Finding the biaxial strain in the (001) plane that gives Ti2Si3Ge (C2) a chosen density

We look for the biaxial strain in the (001) plane that brings the density of Ti2Si3Ge (C2) to 5.294 g/cm³, allowing a tolerance of 0.020 g/cm³. The calculations use PBEsol in GPAW 26.7.0. Since calculations could be done at -4.5, -3, -1.5 and 0 % only, the question must be answered among these values.

Starting at 0 %, we find 4.903 g/cm³. -1.5 % is the next choice: the value is too low, and stretching a crystal usually lowers its density. It yields 5.030 g/cm³.

A linear estimate based on the last two results gives about -4.6 %. The closest setting available is -4.5 %, and there the result is 5.302 g/cm³. The result is therefore acceptable and no further runs are needed.